Search over strain along [0001] under uniaxial stress for the mean nearest-neighbour distance of Sc (hcp)

Sc (hcp): the strain along [0001] under uniaxial stress that gives a mean nearest-neighbour distance of 3.14 Å within 0.01 Å is sought. Each run uses PBEsol in the unnamed code. The available settings are -4.5, -3, -1.5 and 0 %, and no others can be run.

The first calculation, at 0 %, returns 3.17 Å. As stretching a crystal usually moves its atoms apart, a value that is too high calls for a step toward −1.5 %. That run gives 3.14 Å. This is within tolerance of the target, so the search ends.